For WS2 (R3m), the number of layers giving a minimum direct gap of 1.753 eV, within 0.010 eV, was sought. The runs used PBEsol in FLEUR. The crystal structures had been relaxed with PBE+D3(BJ) before these calculations. Runs were available for 1, 2, 3 and 4 layers, and only for these.

Starting at 2 layers, the calculation returned 1.831 eV. The first value exceeded the target, and a second run at 3 layers was needed to find the direction. It gave 1.751 eV. Since this met the target within the tolerance, the search was complete after two runs.